Which of the crystals of space group P3m1 has the wanted elastic constant C44

Search among 10 crystals of space group P3m1 for an elastic constant C44 of 11.31 GPa, tolerance 1.00 GPa. Each candidate run separately with PBE+D3 in CP2K. The table lists the formation energy for each candidate. These values come from earlier calculations.

```
candidate,formation energy (eV/atom)
AlIn3SbAs3,-0.2091
SiPb3,0.4189
Hg3TeSeS,-0.1221
Al3SbAsP,-0.3747
GaInAsN,-0.1177
Al3AsP2,-0.6160
Sn4SeS7,-0.4211
Sn2TeSeS2,-0.2764
AlIn2AsP2,-0.3428
LaLuO3,-3.4119
```

We pick using a trend seen before in crystals of space group P3m1. Those with a higher formation energy mostly have a lower elastic constant C44. The trend is not assumed beyond crystals of space group P3m1.

Began with Al3SbAsP, which gives 33.22 GPa. The value is too high. With a higher formation energy of 0.4189 eV/atom, SiPb3 is next and gives 8.59 GPa. From the last two results, a straight line points to a formation energy of about 0.3313 eV/atom. Ran GaInAsN (−0.1177 eV/atom): 24.77 GPa. End of search. Going by the results and the rule used, the formation energy we want is between −0.1177 eV/atom and 0.4189 eV/atom. No candidate left to try is in that window. Nearest so far: SiPb3 (8.59 GPa).